This search looked for the biaxial strain in the (100) plane at which SiGeSn (Cm) had a density of 4.38 g/cm³, within 0.01 g/cm³. All runs used optB88-vdW in CP2K. Calculations were possible only at 0, +0.8, +1.6 and +2.4 %, so the search was restricted to these settings.

The first run, at 0 %, gave 4.53 g/cm³. The value at that point was too high. Since stretching a crystal usually lowers its density, the next run used +0.8 %, which gave 4.48 g/cm³. A straight line through the last two runs reached the target at about +2.40 %. The nearest available setting was +2.4 %, which gave 4.38 g/cm³. At +2.4 %, the value of 4.38 g/cm³ met the target of 4.38 g/cm³. In total, three runs were needed.